The question addressed here is at which pressure the shortest interatomic distance of Ba (bcc) reaches 3.691 Å, within 0.040 Å, and it is answered by PBE calculations in the unnamed code. Calculations are available only at 0, 0.3, 0.7, 1.5, 3, 5, 7.5 and 10 GPa, so the answer can be given only in terms of these settings.

The search begins at 0.3 GPa, where the calculation yields 4.301 Å. It is established that pressure usually brings the atoms closer together. As the value found up to this point is too high, the search continued at 0.7 GPa, where the calculation gave 4.244 Å. From a straight line through the last two results, the target should be reached at about 4.58 GPa, and the run at the nearest available setting, 5 GPa, yields 3.858 Å. The last two runs, joined by a straight line, suggest that the target lies at about 6.86 GPa. The next run therefore uses 7.5 GPa, the nearest setting available, and gives 3.714 Å. This falls within the tolerance around the target of 3.691 Å, so the search closes after four runs.

For reference, the table that follows lists every run discussed so far, arranged in the sequence in which it was performed.

```
pressure (GPa),shortest distance (Å)
0.3,4.301
0.7,4.244
5,3.858
7.5,3.714
```